Determination of the strain along [001] under uniaxial stress that sets the band gap of SiGeO4 (Cmmm)

Question: at which strain along [001] under uniaxial stress does the band gap of SiGeO4 (Cmmm) reach 2.75 eV, within 0.02 eV? Calculations with PBE+D3(BJ) in Quantum ESPRESSO are used to answer it. Runs are possible only at the following settings: -2, -1, 0, +1 and +2 %.

At 0 %, the first calculation yields 2.96 eV. The result exceeds the target, and one run gives no direction. The second run, at +1 %, yields 2.85 eV. A straight line through the two latest results gives about +1.9 %. The nearest setting that can be used is +2 %. It gives 2.75 eV. This is within the tolerance of the target, and the search stops after three runs.